From a set of 11 crystals that contain selenium, a crystal with a minimum direct gap of 0.632 eV, allowing a deviation of 0.070 eV, is to be found. Each candidate is calculated individually in VASP 6.6.1 at the HSE06 level. The candidates are listed below together with their mean atomic mass, which is known beforehand.

```json
[
  {"candidate": "Zn3Cd2Se4S (R3m)", "mean atomic mass (u)": 76.89},
  {"candidate": "Sc2SeC (R3m)", "mean atomic mass (u)": 45.22},
  {"candidate": "Cd4HgTe4Se (R3m)", "mean atomic mass (u)": 123.96},
  {"candidate": "Ge4Te3Se (Cm)", "mean atomic mass (u)": 94.04},
  {"candidate": "In2TeSe (Fmmm)", "mean atomic mass (u)": 109.05},
  {"candidate": "InCd2AuSe4 (I-42m)", "mean atomic mass (u)": 106.56},
  {"candidate": "ZnCu2GeSe2S2 (C2)", "mean atomic mass (u)": 60.90},
  {"candidate": "ZnBeSe2 (I-42d)", "mean atomic mass (u)": 58.08},
  {"candidate": "MgCu2GeSe4 (I-4)", "mean atomic mass (u)": 67.49},
  {"candidate": "ZnAlAsSe (R3m)", "mean atomic mass (u)": 61.56},
  {"candidate": "HfPb2Se4 (I4/mmm)", "mean atomic mass (u)": 129.82}
]
```

In earlier results for crystals that contain selenium, the minimum direct gap is mostly smaller when the mean atomic mass is higher. The selection of candidates is based on this.

A first calculation is made for MgCu2GeSe4, yielding 1.423 eV.

This result is above the target, so a crystal with a higher mean atomic mass is taken next: Ge4Te3Se, whose mean atomic mass is 94.04 u. It gives 0.657 eV.

The search ends here, since this crystal reaches the target of 0.632 eV within the tolerance after two runs.